The question here is at which share of Hf replaced by Sc the elastic constant C12 of HfB2 (P6/mmm) reaches 54.9 GPa, within 0.7 GPa. Calculations with PBEsol in VASP are used to answer it. Calculations are available only at the following settings: 0, 25, 75 and 100 %.

The search opens with a run at 75 %, which gives 52.6 GPa. This is too low, and from one run alone we cannot tell which way to go. A second run at 0 % gives 65.2 GPa. With the target enclosed by the results at 0 % and 75 %, we choose 25 % between them and obtain 56.3 GPa. Neither 25 % nor 75 % gives a result within the tolerance, although the target of 54.9 GPa lies between their results. Since they are neighbouring settings, there is nothing left to try. We report 25 % as the closest, with 56.3 GPa, and note that a straight line between the two results reaches the target near 44 %.